The aim was to find, among 14 crystals that contain indium, one whose band gap is 0.998 eV to within 0.040 eV, calculating candidates one after another with LDA in GPAW 26.7.0. The crystal structures had been relaxed beforehand with PBE+D3(BJ).

We already had the mean atomic mass of each candidate, listed here.

```
candidate    structure  mean atomic mass (u)
In2PI              R3m                  96.9
Al2Ga5InS8        P3m1                  48.4
InB3PN3           Pmm2                  27.5
In2Te2S            R3m                 103.4
AlGa4In3S8        P3m1                  56.7
Ga2InSe2S           Cm                  74.0
InSb            P4/nmm                 118.3
GaInSe2            R3m                  85.6
In2Sb2Te5Se         Pm                 119.0
TaInAs2Cl2          Pm                  86.1
ScIn2BiP2        P-6m2                  90.9
Ga5InTe6            Cm                 102.4
In2Sb2Te5Se         Cm                 119.0
In4Te2SeS           Cm                 103.2
```

Earlier results for crystals that contain indium show that those with a higher mean atomic mass mostly have a smaller band gap, which guides the choice among these candidates.

We started with Al2Ga5InS8, which gives 1.141 eV. The result exceeds the target, so the next choice was AlGa4In3S8, with its higher mean atomic mass of 56.7 u. It gives 0.995 eV. That is close enough to the target, 0.998 eV, and the search ends with this crystal after two runs.